Using UPET with PET-MAD-S 1.6, the search determines the biaxial strain in the (001) plane at which the strain normal to the plane of ZrMoN2 (C2/m) equals -0.6 %, within a tolerance of 0.1 %. Runs are possible only at the following settings: -1.6, -0.8, +0.8 and +1.6 %.

The first run, at +1.6 %, gives -1.2 %.

It is known that a crystal that is stretched in a plane usually gets thinner across it. With the value so far too low, the workflow continues on the side this indicates and calculates +0.8 %, which yields -0.6 %. Since the result falls inside the tolerance, the search is complete after two runs.